This part of the work searches over biaxial strain in the (110) plane for TiCu (P4/nmm) until its volume per atom matches 14.12 Å³ to within 0.06 Å³, using HSE06 calculations in the unnamed code. We can carry out the calculations at -3, -1.5, 0, +1.5 and +3 %, and at no other settings.

At 0 %, the starting point, the result is 14.25 Å³. So far the result is too high. Since stretching a crystal usually gives it more volume, we moved to -1.5 % next, and that gave 13.93 Å³. No setting meets the tolerance. The neighbours -1.5 % and 0 % bracket the target of 14.12 Å³, with 0 % nearer at 14.25 Å³. Drawing a straight line between their results, we would expect 14.12 Å³ at about -0.6 %.